Finding the thickness of a film with (11-20) faces at which LiGaO2 (R-3m) reaches a given mean nearest-neighbour distance

We want to find the thickness of a film with (11-20) faces that brings the mean nearest-neighbour distance of LiGaO2 (R-3m) to 1.87 Å, with a tolerance of 0.01 Å, using LDA calculations in VASP 6.6.1. The setting cannot be varied freely here, because results can be obtained at 4.3, 5.8, 7.2 and 8.7 Å and at no other values.

A first calculation at 7.2 Å yields 1.91 Å. The value is above the target. Since one run alone does not show the direction, we try 4.3 Å next and obtain 1.88 Å. The result is within the tolerance of the target, so we stop here, having made two runs.